The task is to find, among 10 films that contain antimony, a crystal whose electron affinity is 4.16 eV within 0.03 eV. We use PBE in GPAW and calculate one candidate after the other. The structures used here come from an earlier relaxation with PBEsol.

The table below lists the band gap for each candidate, taken from earlier calculations.

\begin{tabular}{lrrr}
\hline
candidate & crystal structure & film & band gap (eV) \\
\hline
Ga3Sb2As(10-10) & – & 11 Å, As at the surface & 0.61 \\
AlIn2Sb3(11-20) & P3m1 & 9.1 Å & 0.83 \\
CaAlCuSb2(11-20) & P3m1 & 4.4 Å & 1.27 \\
Sb2O3(001) & Pccn & 8.1 Å & 2.06 \\
AlIn2SbAs2(010) & Imm2 & 8.7 Å & 0.72 \\
Ga5In3Sb2N10(11-20) & – & 8 Å, Sb at the surface & 1.40 \\
Bi3SbTe3Se3(010) & Cm & 8.5 Å & 0.74 \\
GaInSbP(11-20) & P3m1 & 4.2 Å & 1.40 \\
Al2SbP(11-20) & R3m & 8.2 Å & 0.91 \\
IrSbTe(100) & Pca2\_1 & 6.4 Å & 0.45 \\
\hline
\end{tabular}

Among films that contain antimony, earlier results show the electron affinity mostly falling as the band gap rises: a larger band gap usually means a smaller electron affinity. This guides the search.

The first candidate is AlIn2SbAs2(010), and its electron affinity comes out as 3.95 eV. The result is below the target. We therefore pick a crystal with a smaller band gap, IrSbTe(100) (0.45 eV), and get 4.36 eV. A linear estimate gives a band gap of about 0.58 eV for the target. The nearest remaining candidate is Ga3Sb2As(10-10) (0.61 eV), which gives 4.16 eV. This is within the tolerance, so this crystal is the one we were looking for.